**Finding the biaxial strain in the (001) plane that gives BaS (rock salt) the wanted strain normal to the plane**

Here the target is a strain normal to the plane of 0.16 % for BaS (rock salt), within 0.03 %, and the quantity we vary is the biaxial strain in the (001) plane. Calculations are done with r2SCAN in GPAW 26.7.0. Keep in mind that calculations are available only at -1, -0.5, +0.5 and +1 %, so the answer has to be one of these settings.

Starting at -1 %, we find 0.34 %. So far the result is too high. Recall that a crystal that is stretched in a plane usually gets thinner across it. Following that, we try +0.5 % next and obtain -0.16 %.

Fitting a straight line to the last two results suggests -0.46 %. Rounding to the nearest available setting, we run -0.5 % and get 0.17 %. The result lies within the tolerance, and we are done.